For ZrRe2 (P6_3/mmc), the share of Zr replaced by Ti is to be found at which the lattice parameter c equals 8.4741 Å within 0.0100 Å. Runs are made with PET-OMat-S in UPET. No settings other than 0, 25, 50, 75 and 100 % are available for runs.

The search is begun at 25 %, where 8.6074 Å is found.

As the result is too high and a single run does not indicate the direction, a second calculation is performed at 75 %, yielding 8.4744 Å. With this result inside the tolerance, the search is complete after two runs.